### Exercise: the biaxial strain in the (0001) plane that gives Mg2Zn4Se5S (P3m1) a chosen mean nearest-neighbour distance

Find the biaxial strain in the (0001) plane at which Mg2Zn4Se5S (P3m1) has a mean nearest-neighbour distance of 2.482 Å, within 0.001 Å. The runs use PBE in the unnamed plane-wave code. Only the settings -0.8, 0, +0.8 and +1.6 % can be used for runs.

We begin at 0 % and obtain 2.476 Å. Because stretching a crystal usually moves its atoms apart, a result that is too low calls for +0.8 % next. It gives 2.482 Å. Close enough to 2.482 Å, within the tolerance. Done.